The task: among 14 films with (11-20) faces, find one whose surface energy is 1.66 J/m², within 0.06 J/m². We run PET-OMAD-S in UPET for one crystal at a time.

The table below lists the mean nearest-neighbour distance for every candidate, taken from earlier calculations.

| candidate | crystal structure | film | mean nearest-neighbour distance (Å) |
|---|---|---|---|
| AlInSbN(11-20) | R3m | 3.8 Å | 2.0727 |
| CoPtO2(11-20) | R-3m | 7.0 Å | 1.8795 |
| Li3GaIn(11-20) | R3m | 6.8 Å | 2.7061 |
| GaAuTeSe(11-20) | R3m | 6.4 Å | 2.4630 |
| SnPbTeSe(11-20) | R3m | 4.4 Å | 2.8092 |
| KNaGe7(11-20) | P3m1 | 9.4 Å | 2.6832 |
| MgSnN2(11-20) | P-6m2 | 5.6 Å | 2.1008 |
| ZrSiC2(11-20) | P3m1 | 5.0 Å | 1.9477 |
| AlCu(11-20) | R-3m | 5.5 Å | 2.4867 |
| VTlC2(11-20) | R3m | 3.5 Å | 1.8866 |
| AlGaBiAs(11-20) | R3m | 4.3 Å | 2.4993 |
| Hg2AsI(11-20) | R3m | 9.0 Å | 2.5920 |
| Si3C(11-20) | P3m1 | 6.7 Å | 1.9757 |
| PdTe2(11-20) | CdI2 type | 10.1 Å | 2.6272 |

Earlier results give us a rule of thumb for films with (11-20) faces. When the mean nearest-neighbour distance is larger, the surface energy is mostly lower. This guides which candidate we try.

We start with Li3GaIn(11-20). The result is 0.67 J/m². That is too low. So next we pick a crystal with a smaller mean nearest-neighbour distance: MgSnN2(11-20), at 2.1008 Å. It gives 1.15 J/m². This is too low, so we go to a crystal with a smaller mean nearest-neighbour distance. That is CoPtO2(11-20), with 1.8795 Å. Its result is 1.90 J/m². A linear estimate through the last two points gives a mean nearest-neighbour distance of about 1.9503 Å. Among the remaining crystals, ZrSiC2(11-20) is nearest (1.9477 Å). We get 1.66 J/m². The search is over after four runs: this crystal is the one we were looking for.